This search uses PBEsol in VASP 6.6.1 to find the biaxial strain in the (10-10) plane at which MnS (NiAs type) reaches an in-plane stress of 0.6 GPa within 0.1 GPa. Keep in mind that the search is limited to the settings -1, -0.5, +0.5 and +1 %, because runs can only be carried out at these.

Our first calculation is at -1 %. The result is -1.2 GPa.

The result so far is too low. Since more stretching needs more tensile stress, the next setting should lie on the side that corrects this, so we ran +0.5 %, which gave 0.5 GPa. This result meets the target within the tolerance, so we stopped the search at this point.